This search covers 14 crystals that contain nitrogen. The goal is a density of 7.9 g/cm³, within 0.3 g/cm³. Each candidate is calculated in turn with r2SCAN in VASP.

For every candidate, the mean atomic mass is already available. The list follows.

```
candidate          mean atomic mass (u)
Al5Ga3P4N4 (P1)                    32.8
Sr2NF (R-3m)                       52.1
CrWN2 (Pmm2)                       66.0
Zr4TeSeN4 (C2/m)                   62.7
Zr2VWN4 (Cm)                       59.2
Pb3BiN (Pm-3m)                    168.9
Al4As3N (Amm2)                     43.3
Sc3AlInN5 (Cmcm)                   34.7
ZnMoN2 (P6_3/mmc)                  47.3
Zr2Hf2CN2 (I-4m2)                  82.8
Y3Sc2BN6 (Cm)                      37.6
Al3P2N (Imm2)                      26.2
Al3P2N (Pm)                        26.2
SrSn6N8 (Imm2)                     60.8
```

For crystals that contain nitrogen, earlier data link mean atomic mass and density. A higher mean atomic mass mostly comes with a higher density. The search follows this link. For Sc3AlInN5, the first candidate, the density is 5.2 g/cm³. The result is below the target. The next candidate should have a higher mean atomic mass. That is CrWN2, at 66.0 u, which gives 11.9 g/cm³. The last two results, joined by a straight line, suggest a mean atomic mass of about 47.3 u. ZnMoN2 is nearest among those left, at 47.3 u. It gives 8.0 g/cm³. The search is complete after three runs. This crystal meets the target.